**Which of the crystals that contain carbon reaches a target effective electron mass**

The question is which of 10 crystals that contain carbon has an effective electron mass of 0.613 mₑ, to within 0.020 mₑ. We answer it with PBE calculations in CP2K, one candidate at a time. Before these calculations, the crystal structures are relaxed with PBEsol. We collect the band gap of the candidates, taken from earlier calculations, in the following table.

```json
[
  {"candidate": "K2PdC2", "structure": "P-3m1", "band gap (eV)": 1.332},
  {"candidate": "ZnCO3", "structure": "R-3c", "band gap (eV)": 3.691},
  {"candidate": "Li2SiSnCO7", "structure": "P2_1/m", "band gap (eV)": 3.353},
  {"candidate": "Al5C3N", "structure": "P6_3mc", "band gap (eV)": 0.869},
  {"candidate": "Si7GeC8", "structure": "R3m", "band gap (eV)": 1.722},
  {"candidate": "CO2", "structure": "P6_3/mmc", "band gap (eV)": 3.975},
  {"candidate": "LiAgCO3", "structure": "P2_1", "band gap (eV)": 1.956},
  {"candidate": "Si2CO6", "structure": "C222", "band gap (eV)": 5.847},
  {"candidate": "Sn2CN4", "structure": "Aea2", "band gap (eV)": 1.874},
  {"candidate": "Si7SnC8", "structure": "P3m1", "band gap (eV)": 0.988}
]
```

In earlier results for crystals that contain carbon, the effective electron mass is mostly larger where the band gap is larger. This guides which candidate we examine next.

1. Starting with ZnCO3, we find an effective electron mass of 0.694 mₑ.
2. The value exceeds the target, and we choose Li2SiSnCO7, whose band gap is smaller at 3.353 eV. It gives 0.624 mₑ.

This crystal meets the requirement, and no further candidates need checking.